# Locating a wanted effective hole mass among crystals of space group Pm

Calculations with rVV10 in the unnamed plane-wave code are used to search 9 crystals of space group Pm for one whose effective hole mass comes to 1.159 mₑ, allowing a deviation of 0.040 mₑ, with one candidate calculated at a time. The table below gives the band gap of the candidates, taken from earlier calculations.

```
candidate   band gap (eV)
Bi4Te2Se3S          0.581
WMo3O12             1.444
CdSn5S6             0.593
WMo3Se12            0.310
ThSe2S              0.965
WMo3S12             0.654
Th2Se3S3            1.347
Mo2SeS3             0.786
MgGeSn2O4           1.017
```

The choice of candidates is guided by earlier results for crystals of space group Pm, in which the effective hole mass is mostly larger where the band gap is larger.

The first crystal calculated is Mo2SeS3, which gives 0.808 mₑ. This falls short of the target, and the search therefore turns to a crystal with a larger band gap, namely MgGeSn2O4 (1.017 eV). Its result is 1.163 mₑ. It follows that this is the crystal being looked for, found after two runs.